Calculations with r2SCAN in GPAW 26.7.0 were run on 12 crystals of space group P3m1 that contain arsenic, one at a time, to find one whose bulk modulus reached 80.00 GPa within 0.60 GPa.

The volume per atom of each candidate was already known from earlier calculations:

```json
[
  {"candidate": "AlInAs2", "volume per atom (Å³)": 25.5},
  {"candidate": "AlGaInAs3", "volume per atom (Å³)": 24.7},
  {"candidate": "Ga5BAs6", "volume per atom (Å³)": 21.4},
  {"candidate": "AlGa2SbAs2", "volume per atom (Å³)": 25.0},
  {"candidate": "Al3Ga3As5P", "volume per atom (Å³)": 22.5},
  {"candidate": "GaInAs2", "volume per atom (Å³)": 25.6},
  {"candidate": "Al2BiAs", "volume per atom (Å³)": 27.3},
  {"candidate": "Al3In3As5P", "volume per atom (Å³)": 25.1},
  {"candidate": "Ga3As2P", "volume per atom (Å³)": 22.1},
  {"candidate": "Ga5InAs6", "volume per atom (Å³)": 23.8},
  {"candidate": "AlIn2As3", "volume per atom (Å³)": 26.5},
  {"candidate": "In2AsP", "volume per atom (Å³)": 27.0}
]
```

Earlier results for crystals of space group P3m1 that contain arsenic showed that those with a larger volume per atom mostly had a lower bulk modulus. This guided the choice of candidates.

Started with AlIn2As3, which gave 63.64 GPa. Too low, so a crystal with a smaller volume per atom was taken next: Ga3As2P (volume per atom 22.1 Å³). It gave 79.14 GPa. From a straight line through the last two points, the target lay at a volume per atom of about 21.9 Å³. Ga5BAs6, at 21.4 Å³, was the closest match left, and it gave 80.00 GPa. The value fell within the tolerance, so the search ended with this crystal.